We look for the strain along [010] under uniaxial stress that brings the minimum direct gap of Al2Ga4AsP5 (Pmm2) to 2.847 eV. A deviation of 0.007 eV is allowed. The method is PBE0@PBE, in GPAW 26.7.0. The crystal structures were relaxed beforehand with a different method, PBEsol. The available settings are -1.5, -1, -0.5 and 0 %, and no others.

At -1.5 %, the first run gives 2.792 eV. The first run sat at an end of the range. Its value was too low. So only the settings on one side are left. We try -0.5 % next and get 2.869 eV. Draw a straight line through the last two results. It meets the target near -0.79 %. So the next run is at -1 %, which gives 2.835 eV. Settings -1 % and -0.5 % are neighbours. The target 2.847 eV lies between their results. Neither result is close enough. -1 % comes closest, with 2.835 eV. On a straight line between the two, the target is reached at about -0.82 %.